At which biaxial strain in the (001) plane does the strain normal to the plane of ZnSe (P4/nmm) come to 4.466 %, within 0.500 %? Calculations with r2SCAN+D3(BJ) in the unnamed plane-wave code answer the question. Runs exist only at the following settings: -3, -1.5, +1.5 and +3 %.

The first run, at +1.5 %, gives -2.499 %. The value so far is too low. Since a crystal that is stretched in a plane usually gets thinner across it, the search moves to -3 %, which gives 4.464 %. That matches the target of 4.466 % within the tolerance, and the search ends after two runs.